# Search over thickness of a film with (001) faces for the work function of In (bcc)

Looking for the thickness of a film with (001) faces that gives In (bcc) a work function of 3.83 eV (within 0.01 eV). Using PBE in Quantum ESPRESSO. The available settings are 5.7, 7.6, 9.5 and 11.5 Å. Nothing in between can be run.

First calculation at 7.6 Å gives 3.85 eV. Value too high so far. Direction unknown, so tried 11.5 Å. Got 3.77 eV. Bracketed between 7.6 Å and 11.5 Å. At 9.5 Å: 3.82 eV. The result is within the tolerance. The search is finished after three runs.

The runs above, listed in order:

| thickness (Å) | work function (eV) |
|---|---|
| 7.6 | 3.85 |
| 11.5 | 3.77 |
| 9.5 | 3.82 |